## Selecting a crystal by its longitudinal speed of sound from among crystals that contain yttrium

Among 10 crystals that contain yttrium, one is sought with a longitudinal speed of sound of 4.023 km/s, within 0.100 km/s. Since each longitudinal speed of sound must be calculated with PBEsol in the unnamed code, the candidates are taken one by one.

Each candidate's mean atomic mass is available beforehand and is shown in the table.

| candidate | mean atomic mass (u) |
|---|---|
| YMnC (P4/nmm) | 52 |
| YAlN2 (P4/mmm) | 36 |
| YIr5 (P6/mmm) | 175 |
| Y6Al2C (Fm-3m) | 67 |
| Li2YSbTe2Se2 (P2/m) | 80 |
| YAl2 (cubic Laves) | 48 |
| LuYO3 (C2/m) | 62 |
| Y3ScCu4 (Im-3m) | 71 |
| YGaN2 (P3m1) | 47 |
| YAg2B2C (I4/mmm) | 56 |

Earlier results for crystals that contain yttrium show that those with a higher mean atomic mass mostly have a lower longitudinal speed of sound. This guides the choice of the next candidate.

Starting with LuYO3, the longitudinal speed of sound is found to be 5.272 km/s. The result exceeds the target. The next candidate therefore has a higher mean atomic mass: Li2YSbTe2Se2 (80 u), which gives 3.616 km/s. A linear estimate from the last two results suggests a mean atomic mass of about 76 u. The closest remaining candidate is Y3ScCu4, at 71 u, which yields 4.640 km/s. In total, three runs were carried out. Their results, like the rule used to choose candidates, indicate that the wanted crystal should have a mean atomic mass between 71 u and 80 u. Since no untried candidate lies within these bounds, the search stops at this point. The nearest value obtained was 3.616 km/s, for Li2YSbTe2Se2.